For V3Mn3Ga2N2 (P-4m2), the biaxial strain in the (110) plane was sought at which the mean nearest-neighbour distance equals 2.1007 Å to within 0.0010 Å, using MACE with MACE-MPA-0. Of all conceivable settings, runs are possible only at -1.5, -1, -0.5 and 0 %.

At 0 %, the first calculation yielded 2.1074 Å.

Because stretching a crystal usually moves its atoms apart, a result that is too high indicates on which side the next setting lies. −1 % was therefore run, giving 2.0948 Å.

A straight line through the last two runs reaches the target at about −0.53 %. The nearest available setting, −0.5 %, gave 2.1012 Å.

The target of 2.1007 Å is thereby met within the tolerance, and the search was stopped.